The objective is to find, among 11 crystals of space group P2/m, a crystal whose formation energy is −1.45 eV/atom within 0.10 eV/atom. Each candidate is calculated separately with MACE-MPA-0 in MACE.

Earlier calculations provide the mean nearest-neighbour distance for each candidate. These values are given in the following table.

```
candidate   mean nearest-neighbour distance (Å)
Co4PdPt2Ir                                2.634
YScAlN3                                   2.222
HfSi3O8                                   1.822
HfSn3O8                                   2.088
HfCd4SnO8                                 2.154
InCu2BiO4                                 1.949
Co2PtRuSi8                                2.335
CoCu2Pt                                   2.608
Y4AsClO4                                  2.389
HfGe3O8                                   1.933
Zr2TiSnTe8                                2.855
```

The selection relies on a trend seen in earlier results for crystals of space group P2/m: those with a larger mean nearest-neighbour distance mostly have a higher formation energy.

For Co4PdPt2Ir, the first candidate, the calculated formation energy is 0.03 eV/atom. The result lies above the target, so YScAlN3 is taken next because of its smaller mean nearest-neighbour distance of 2.222 Å. It gives −1.49 eV/atom. This crystal matches the target of −1.45 eV/atom within the tolerance. The search ends after two runs.